The goal is the strain along [001] under uniaxial stress at which BiSbO4 (Cmmm) has a minimum direct gap of 2.797 eV, to within 0.020 eV. Each run uses GLLB-SC in GPAW. The structures were relaxed beforehand with PBE. The choice of setting is limited to 0, +0.8, +1.6 and +2.4 %.

At 0 %, the result is 2.912 eV. The value from the first run is too high. That run used an extreme setting, so every remaining setting lies on one side. We try +0.8 % next and get 2.837 eV. A straight line through the last two results points to +1.23 %. The nearest setting we can use is +1.6 %. It gives 2.761 eV. +0.8 % and +1.6 % are neighbours, and the target of 2.797 eV falls between their results. Neither is close enough. The better of the two is +1.6 %, at 2.761 eV. Between them, a straight line crosses 2.797 eV at about +1.22 %.